The question is at which pressure the band gap of Al3GaB2N6 (P3m1) reaches 4.218 eV, within 0.010 eV. Calculations with r2SCAN in VASP answer it. We can run calculations at the following settings only: 0, 2.5, 5 and 10 GPa.

The first setting tried is 0 GPa. The calculation gives 4.056 eV. The first run was made at a setting at one end of the range, and its value was too low, so only settings on one side remain. The next run therefore uses 5 GPa, which gives 4.213 eV. The search is complete. At 5 GPa the result is 4.213 eV, close enough to 4.218 eV.